We look among 10 crystals of space group Amm2 for one with an effective electron mass of 0.131 mₑ, within 0.030 mₑ. The candidates are calculated one after the other with TPSS, using VASP 6.6.1. All structures had first been relaxed with PBEsol, and the calculations were then done on them. Earlier calculations give the band gap for every candidate, as set out in the following table.

```
candidate	band gap (eV)
K5PS4Cl2	3.088
Zn3CdO4	0.406
Y3BiSeSO4	2.136
ZrHfSn2Pb4O12	2.396
K2PtI3Br	1.331
Y3BiS2O4	2.443
Ba2TiPbO6	0.830
K2PtIBr3	1.423
Y3BiSe2O4	1.851
K4Ag2BiAs	1.168
```

For crystals of space group Amm2, previous results indicate that the effective electron mass is mostly larger where the band gap is larger. The search makes use of this when choosing the next crystal. We start with ZrHfSn2Pb4O12. Its effective electron mass is 0.337 mₑ. As the result lies above the target, the next choice is Y3BiSe2O4, with a smaller band gap of 1.851 eV. It gives 0.911 mₑ. The result for Y3BiSe2O4 moved away from the target, against the rule of thumb, so band gap is not all that counts. The search goes on. Since the value exceeds the target, the next candidate should have a smaller band gap. This is Zn3CdO4, at 0.406 eV, which yields 0.111 mₑ. This is the crystal that was sought, so the search stops after three runs.